Calculations with PBEsol in VASP 6.6.1 were used to find at which pressure the Drude plasma energy of Pt3Sn (Cu3Au type) came to 2.48 eV, within 0.01 eV. Only the settings 0, 2, 4 and 8 GPa were open to calculation.

The run at 2 GPa came first and gave 2.39 eV. Because the value was too low and the direction of change was not yet known, 8 GPa was tried next, with a result of 2.48 eV. The target of 2.48 eV was thereby met within the tolerance, and the search ended after two runs.